The strain along [1-100] under uniaxial stress is varied until the volume per atom of ScAlO3 (R3c) equals 9.86 Å³ to within 0.01 Å³. Each run is a calculation with MACE-MPA-0+D3(BJ) in MACE. Calculations are available only at the following settings: -1, 0, +1 and +2 %.

At +1 %, the starting point, the calculation returns 9.83 Å³.

The present value is too low. As stretching a crystal usually gives it more volume, the appropriate next setting is +2 %. The calculation at this setting gives 9.86 Å³.

The deviation from 9.86 Å³ is within the tolerance. The search is therefore complete after two runs.